To see where the maximum zone-centre phonon frequency without LO shift of Zn2AlInO5 (P6_3/mmc) comes to 762.61 cm⁻¹ within 1.00 cm⁻¹, I varied the biaxial strain in the (0001) plane and calculated each case with r2SCAN in the unnamed plane-wave code. Any run I do has to be at one of -1, 0, +1 and +2 %, as no other settings are possible.

Starting at 0 %, I got a value of 744.31 cm⁻¹. Since the value was too low and one run says nothing about the direction, I checked +2 % too and found 762.90 cm⁻¹. That falls within the tolerance, so I did not need further runs. It took two runs in all.